## Biaxial strain in the (001) plane as a handle on the in-plane stress of InAgBi2 (Immm)

The task is to find the biaxial strain in the (001) plane that brings the in-plane stress of InAgBi2 (Immm) to 0.469 GPa, within 0.100 GPa, using PBE in CP2K. Before guessing, remember that the setting can only be -2, -1, +1 and +2 %, because those are the runs we are able to do.

We start at -1 % and get -0.551 GPa. So far the result is too low. We know that more stretching needs more tensile stress. That points us to +2 %, which comes out at 0.875 GPa. Drawing a straight line through these two points, the target falls at roughly +1.1 %. We go to +1 %, the closest setting we can use, and get 0.455 GPa. So we are within the tolerance of the target and can stop here.

Here are all the runs from above, listed in the order they were done.

```
strain (%)  in-plane stress (GPa)
-1                         -0.551
2                           0.875
1                           0.455
```